The question is which of 9 films that contain oxygen comes within 0.2 eV of an ionisation energy of 9.2 eV. Calculations with HISS+SOC in the unnamed plane-wave code check one candidate at a time. Structure relaxation precedes these calculations and uses HSE06. From earlier calculations, the candidates have the following band gaps:

| candidate | crystal structure | film | band gap (eV) |
|---|---|---|---|
| CdSnO3(11-20) | R3c | 11.1 Å | 3.1 |
| TaGaO4(010) | P2/c | 16.7 Å | 5.8 |
| CaSnO3(10-11) | R-3 | 13.6 Å | 4.6 |
| Ba4P2O(110) | Cmce | 6.5 Å | 1.4 |
| HfO2(010) | Pnma | 4.9 Å | 7.0 |
| BiVO4(100) | I4_1/amd | 3.7 Å | 4.8 |
| Ba3Lu2O6(101) | I4/mmm | 8.4 Å | 4.4 |
| InBiO3(11-20) | R3c | 11.7 Å | 4.0 |
| NbGaO4(001) | P2/c | 4.9 Å | 5.1 |

Among films that contain oxygen, earlier results show that a larger band gap mostly goes with a higher ionisation energy. This guides the choice.

The search begins with Ba3Lu2O6(101), whose ionisation energy is 5.4 eV. The result stays under the target. The next candidate, HfO2(010), has a larger band gap (7.0 eV) and gives 9.3 eV. This crystal is the one the search looks for, and the search ends after two runs.